We ask at which biaxial strain in the (0001) plane the phonon-limited electron mobility at 300 K of InN (wurtzite) reaches 4966.2 cm²/(V s), within 10.0 cm²/(V s), and answer this with PBEsol calculations in Quantum ESPRESSO. The mobility also draws on other calculations: HSE06 bands from VASP, and GGA electron–phonon couplings from Quantum ESPRESSO. Calculations are available only at the following settings: 0, +1.2, +2.4 and +3.6 %.

We begin at +1.2 %, where the calculation yields 5062.9 cm²/(V s). This is too high, and a single run does not show which way to go, so a second run is made at +3.6 %. It gives 5221.1 cm²/(V s). A linear estimate from the last two results places the target near -0.3 %. We therefore run at 0 %, the closest available setting, and obtain 4962.1 cm²/(V s). With the result now inside the tolerance, the search ends. It required three runs in all.